It is to be determined at which biaxial strain in the (11-20) plane the density of Al2AsP (R3m) reaches 2.969 g/cm³, within 0.005 g/cm³. This is answered by calculations with PBEsol in VASP. No setting other than 0, +0.75, +1.5 and +2.25 % can be used in a run.

The first run is made at 0 % and gives 3.064 g/cm³. The next setting is +0.75 %, since the value so far is too high and stretching a crystal usually lowers its density. The run with +0.75 % returns 3.033 g/cm³. A linear estimate places the target at about +2.30 %. Since +2.25 % is the nearest setting available, the next run is made there, with a result of 2.970 g/cm³. This is within the tolerance around the target of 2.969 g/cm³, and the search is ended after three runs.